The objective was a transverse speed of sound of 2.419 km/s, within 0.040 km/s, from one of 15 crystals that contain cadmium. Candidates were calculated one after another in VASP 6.6.1 with PBE. The table below records the mean nearest-neighbour distance of each candidate, as obtained in earlier calculations.

\begin{tabular}{lr}
\hline
candidate & mean nearest-neighbour distance (Å) \\
\hline
CdMoSnO6 (P312) & 2.01 \\
Cd2SnO4 (Pbam) & 2.16 \\
CdHgS2 (R3m) & 2.58 \\
MnCdO2 (C2/m) & 2.24 \\
ZnCd3S4 (P-43m) & 2.45 \\
Na2Li4CdCl8 (I4/mmm) & 2.68 \\
Cd4Se3S (Pm-3m) & 2.84 \\
CaCdAsBr (Pmm2) & 2.72 \\
CsCdI2Cl (Pmmm) & 3.09 \\
CdPdO2 (Pmna) & 2.09 \\
MgZnCdO3 (Imm2) & 2.04 \\
Cd2HgS3 (Imm2) & 2.57 \\
Mg2Cd2Te3Se (R3m) & 2.75 \\
CdHgTeS (P-4m2) & 2.68 \\
Cd5Te2SeS2 (I-4m2) & 2.68 \\
\hline
\end{tabular}

The candidates were ordered using a trend found in earlier results for crystals that contain cadmium: those with a larger mean nearest-neighbour distance mostly had a lower transverse speed of sound.

A first calculation for CaCdAsBr returned 1.251 km/s. With the result too low, the search moved to a smaller mean nearest-neighbour distance: CdMoSnO6 (2.01 Å), which gave 2.428 km/s. This crystal fulfilled the target, 2.419 km/s, and the search ended after two runs.